### Finding the number of layers that gives GaS (R-3m) the desired band gap

At which number of layers does the band gap of GaS (R-3m) come to 2.425 eV, within 0.040 eV? The question was answered with PBE+D3(BJ) calculations carried out in GPAW. Runs are available at 1, 2, 3 and 4 layers and at no other settings, which means the setting in question can only be one of these.

The initial run is made at 2 layers and gives 1.994 eV. Since the value is too low and one run cannot indicate the direction, a second calculation is carried out at 4 layers, with a result of 1.673 eV.

The change took the value further from the target, so the next setting, 1 layer, lies on the other side. It gives 2.440 eV. This satisfies the tolerance, and the search is complete.